Using VASP 6.6.1 with r2SCAN, we search for the strain along [110] under uniaxial stress at which the volume per atom of ZrCoBi (half-Heusler) comes to 19.779 Å³ within 0.010 Å³. The choice is restricted to the settings -1.5, -0.75, 0, +0.75 and +1.5 %, since runs are possible at these values only.

The first run, at 0 %, gives 19.712 Å³.
So far the value is too low. Since stretching a crystal usually gives it more volume, the next run moves to the side that this points to, with +0.75 %, and gives 19.775 Å³.
That does it. The run at +0.75 % gives 19.775 Å³, which meets the target after two runs.